We search 11 crystals that contain bismuth for a crystal whose band gap is 0.44 eV to within 0.04 eV. Each candidate is calculated separately with PBE, using GPAW 26.7.0.

Each candidate is listed with its mean atomic mass, which is known beforehand.

| candidate | structure | mean atomic mass (u) |
|---|---|---|
| SnPbBiP | R3m | 141.5 |
| Bi3Sb5 | Cm | 154.5 |
| B8Bi3SbAs4 | I-4m2 | 70.9 |
| PdBi2 | I4/mmm | 174.8 |
| TlBiSeS | C2/m | 131.1 |
| LaLu2BiO6 | Pm | 79.4 |
| KBiO2 | R-3m | 70.0 |
| BiSbTe2S | C2/m | 123.6 |
| Ga5Bi | R-3m | 92.9 |
| NaBiSe2 | R-3m | 97.5 |
| BiSbTe3 | Pmc2_1 | 142.7 |

Among crystals that contain bismuth, a higher mean atomic mass has mostly gone with a smaller band gap in earlier results. This guides which candidate to try next.

1. We start with Bi3Sb5, which gives 0.00 eV.
2. The value is too low. SnPbBiP, whose mean atomic mass is lower at 141.5 u, comes next and gives 0.00 eV.
3. The result is too low. Going to a lower mean atomic mass leads us to BiSbTe2S (mean atomic mass 123.6 u), with a result of 0.42 eV.

That is within the tolerance, so the search ends with this crystal.